### Search among crystals of space group P2_1/m for a target formation energy

Among 13 crystals of space group P2_1/m, a crystal with a formation energy of −1.82 eV/atom, within 0.04 eV/atom, is sought. Calculations with PBE+D3(BJ) in the unnamed plane-wave code are carried out for one candidate after another.

The candidates are listed below together with their known mean atomic mass.

| candidate | mean atomic mass (u) |
|---|---|
| MoTe2 | 117.0 |
| ZnSnO2 | 54.0 |
| BiSbS3 | 85.4 |
| CdBiClO2 | 77.8 |
| CdSnO2 | 65.8 |
| Ga3InSe4 | 80.0 |
| Sn2TeS3 | 76.9 |
| VBiSe4 | 96.0 |
| ZnSn2O3 | 58.5 |
| MgSnO2 | 43.8 |
| GeSnSe2S2 | 68.9 |
| As2SeSCl2 | 55.3 |
| VSnSeS3 | 57.5 |

The choice was guided by earlier results for crystals of space group P2_1/m, in which the formation energy is mostly higher where the mean atomic mass is higher.

The search begins with Sn2TeS3, which gives −0.39 eV/atom.

A crystal with a lower mean atomic mass is required, as the last value is too high. MgSnO2, whose mean atomic mass is 43.8 u, yields −1.85 eV/atom.

The target of −1.82 eV/atom is matched within the tolerance by this crystal, and the search was closed after two runs.